## Which of the films with (010) faces has the wanted ionisation energy?

We search 12 films with (010) faces for an ionisation energy of 5.61 eV, within 0.10 eV, calculating one candidate after another with PBE as implemented in VASP. Each candidate's band gap has been calculated before, and the values are gathered here.

```
candidate            crystal structure                   film  band gap (eV)
Zn2Cd2Hg2Te3S3(010)                  –  9 Å, S at the surface          0.641
Ga3In2P5(010)                       Cm                  8.0 Å          1.338
SnS(010)                          Pnma                  8.1 Å          1.073
YScInN3(010)                      Imm2                  9.5 Å          1.267
GaIn3Sb4(010)                       Cm                  6.9 Å          0.263
Zn3TeSeS(010)                       Cm                  8.2 Å          1.974
AlIn2Cu3O6(010)                   C2/m                  4.8 Å          0.298
Mg3CdO4(010)                      C2/m                  7.7 Å          0.833
AlGa4As5(010)                       Cm                  8.2 Å          1.097
NaLiCl2O8(010)                    Amm2                 10.2 Å          5.325
HfSiO4(010)                       Cmmm                  6.6 Å          2.134
BiSb3Te5Se(010)                     Cm                  4.3 Å          1.480
```

For films with (010) faces, a larger band gap has mostly gone along with a higher ionisation energy in earlier results. That trend guides which candidate to try.

1. We begin with Mg3CdO4(010), whose ionisation energy comes out as 4.60 eV.
2. That is too low, so we turn to a crystal with a larger band gap: Zn3TeSeS(010), whose band gap is 1.974 eV. It gives 5.65 eV.

That settles it: this is the crystal the search set out to find.